# Tuning the maximum zone-centre phonon frequency without LO shift of C (diamond) by strain along [001] under uniaxial stress

At which strain along [001] under uniaxial stress does the maximum zone-centre phonon frequency without LO shift of C (diamond) reach 1201 cm⁻¹, within 9 cm⁻¹? Calculations with LCBOP in LAMMPS answer this. Runs are available only at -3, -2, -1 and 0 %.

Starting at 0 % gives a value of 1080 cm⁻¹. An end-of-range setting was used first. Its value was too low, and only one direction was left open. The next run, at −2 %, gave 1236 cm⁻¹. With the target between the values at −2 % and 0 %, the run at −1 % comes next and gives 1199 cm⁻¹. This lies within the tolerance of the target, so the search ends. Interpolation between the results gives about −1.05 % for exactly 1201 cm⁻¹.